# Searching crystals of space group Fm-3m that contain oxygen for a target Debye temperature

The question is which of 13 crystals of space group Fm-3m that contain oxygen reaches a Debye temperature of 563.5 K, with a tolerance of 10.0 K. PET-OMAD-S calculations in UPET test one candidate at a time.

The following values of volume per atom for the candidates come from earlier calculations.

```
candidate  volume per atom (Å³)
K2TaAsO6                   11.5
Rb2NbBiO6                  14.0
Ba2TiNbO6                  13.1
CuW2O6                     12.5
Ba2HfTiO6                  13.4
K2TaVO6                    11.7
Rb2TaNbO6                  13.0
Rb2NbSbO6                  13.1
Sr6SnPbO2                  26.6
AgW2O6                     12.7
Sr6SnO8                    17.0
RbKW2O6                    12.2
Sr6TiO8                    16.4
```

Among crystals of space group Fm-3m that contain oxygen, a larger volume per atom mostly goes with a lower Debye temperature, according to earlier results. The choice of candidate follows this.

Sr6TiO8 comes first. Its Debye temperature is 479.0 K.

The result is too low. Next is Ba2TiNbO6, whose volume per atom is smaller at 13.1 Å³, and it gives 559.3 K.

This crystal meets the target within the tolerance, which ends the search.